**Locating a prescribed density among crystals that contain silver**

Among 12 crystals that contain silver, a crystal is sought whose density lies within 0.300 g/cm³ of 11.289 g/cm³. The density is obtained candidate by candidate from PET-OMat-S calculations in UPET. The table below gives the known mean atomic mass for every candidate.

| candidate | mean atomic mass (u) |
|---|---|
| Ta3Ag (Cu3Au type) | 162.68 |
| GdZn2AgPt2 (Imm2) | 131.01 |
| AgRu3 (Cu3Au type) | 102.77 |
| CoAg2O2 (R-3m) | 61.33 |
| In2AgAuPd2 (P-6m2) | 124.55 |
| TiAl2Ag (I-4m2) | 52.43 |
| In2AgAuS4 (I-4) | 82.84 |
| Al3InAg4Te8 (C2) | 103.00 |
| AgMo (CsCl type) | 101.91 |
| Cd2AgAu (Heusler) | 132.41 |
| NbCoAg (Imma) | 86.57 |
| Al2AgAu (P-1) | 89.70 |

Within crystals that contain silver, earlier results suggest that the density is mostly higher where the mean atomic mass is higher. The candidates are chosen with this in mind. The search started from In2AgAuS4, for which the calculated density is 5.494 g/cm³. The result lies below the target. Accordingly, Cd2AgAu was selected, whose mean atomic mass of 132.41 u is higher. Its calculation yielded 11.286 g/cm³. This crystal meets the requirement, and the search is accordingly closed.